Looking among 11 crystals of two elements for a longitudinal speed of sound of 7.88 km/s within 0.10 km/s. Longitudinal speed of sound is calculated for one candidate at a time, with PBEsol in the unnamed plane-wave code. The volume per atom of each candidate is known from earlier calculations.

```
candidate,volume per atom (Å³)
ReW3 (P4_2/mmc),15.620
PdSe (P4_2/mmc),21.375
AgRu3 (P4/mmm),14.177
Bi3Sb (Pm),33.508
ThRh2 (cubic Laves),17.943
FePd3 (Cu3Au type),14.015
CaLi2 (P6_3/mmc),27.147
TaNb6 (I4/mmm),17.533
Mn2Al (I4/mmm),11.210
MgIn3 (Cu3Au type),23.845
V2Co (I4/mcm),12.204
```

The choice is guided by earlier results for crystals of two elements: where the volume per atom is larger, the longitudinal speed of sound is mostly lower.

Start with TaNb6. Its longitudinal speed of sound is 4.79 km/s. The value lies below the target, and a candidate with a smaller volume per atom is taken: Mn2Al (11.210 Å³), which gives 7.85 km/s. This is the crystal sought, found after two runs.